This search goes through 13 crystals that contain calcium to find a density of 3.9 g/cm³, within 0.1 g/cm³. One candidate is calculated at a time, using LDA in CP2K. The table below gives the mean atomic mass of each candidate, known in advance.

| candidate | structure | mean atomic mass (u) |
|---|---|---|
| CaMnSn | P4/nmm | 71 |
| Ca3GeS | Imma | 45 |
| Ca6SnBiN2 | Fm-3m | 60 |
| Ca2Sn | antifluorite | 66 |
| CaMg2As2 | P-3m1 | 48 |
| CaZnAsBr | R3m | 65 |
| CaMgSi | half-Heusler | 31 |
| CaCN2 | R-3m | 20 |
| Ca6SiBiN2 | Fm-3m | 51 |
| Ca6AsP2I3 | C2/m | 63 |
| CaCdC2O6 | R-3 | 27 |
| CaH2O2 | P-3m1 | 15 |
| CaMgMn2Bi4 | Pmm2 | 126 |

In crystals that contain calcium, as earlier results show, the density mostly rises with the mean atomic mass: a higher mean atomic mass goes with a higher density. This guides the search.

First comes Ca6SnBiN2, with a density of 4.5 g/cm³. Too high. The search moves to a lower mean atomic mass and takes Ca6SiBiN2 (51 u). Its result is 3.9 g/cm³. This crystal meets the target, which ends the search after two runs.